The task is to find the biaxial strain in the (001) plane that brings the density of states near the Fermi level of Nb3Al (Pm-3n) to 1.464 states/eV per atom within 0.010 states/eV per atom. I use PBEsol in GPAW 26.7.0 for each run. The settings available to me are -3, -2, -1 and 0 %, and nothing in between.

Starting at -3 %, I get 1.190 states/eV per atom.

Starting from the extreme setting gave a value that is too low, so I move inward to -1 %. The result is 1.346 states/eV per atom.

A linear estimate from the last two runs puts the target at about +0.5 %. I use the nearest setting, 0 %, and obtain 1.463 states/eV per atom.

With this I have met the target of 1.464 states/eV per atom after three runs.

The following table gathers the runs in sequence, from the first to the last.

```
strain (%)  DOS within 0.2 eV of the Fermi level (states/eV per atom)
-3                                                              1.190
-1                                                              1.346
0                                                               1.463
```